Target: a mean nearest-neighbour distance of 2.371 Å, within 0.030 Å, among 13 crystals of space group Cm. Candidates are computed in turn with PBEsol in the unnamed code. Below, the mean atomic mass of each candidate, known in advance.

| candidate | mean atomic mass (u) |
|---|---|
| Si3GeC4 | 25.6 |
| Zn2CdTe2O | 85.7 |
| AlIn7N8 | 58.9 |
| AlGa3Te2S4 | 62.0 |
| Zn2AlAgSO3 | 43.2 |
| YSc2GaSiO8 | 31.1 |
| Ba2MgInSiGe | 85.8 |
| Zn2AlAgSe3S | 66.8 |
| AlGa3Sb3As | 84.5 |
| VW3O8 | 60.9 |
| AlGa2InSbAs3 | 78.5 |
| ZrCr4Mo3N8 | 43.7 |
| CdHg3Se4 | 128.8 |

The choice is guided by earlier results for crystals of space group Cm: a higher mean atomic mass has mostly come with a larger mean nearest-neighbour distance.

Starting with AlGa2InSbAs3, the calculated mean nearest-neighbour distance is 2.501 Å. To come down, the next choice is Zn2AlAgSe3S, whose mean atomic mass of 66.8 u is lower. It gives 2.361 Å. This crystal is the one the search was looking for.